Thickness of a hydrogen-capped film with (10-10) faces as a control on the band gap of Ge (P6_3/mmc)

Calculations with WC in SIESTA serve to locate the thickness of a hydrogen-capped film with (10-10) faces at which Ge (P6_3/mmc) reaches a band gap of 1.08 eV, within 0.03 eV. Relaxation of the crystal structures had been done beforehand with PBEsol. Only the settings 6.9, 10.4, 13.9 and 17.3 Å were available for the runs.

With the setting at 10.4 Å, the first result is 0.79 eV.

This is too low, and one run does not show which way to go, so a second run is made at 13.9 Å. It gives 0.58 eV.

The last step went the wrong way, so the next run is at 6.9 Å, on the other side. It gives 1.07 eV.

Here the target of 1.08 eV is met within the tolerance, after three runs in total.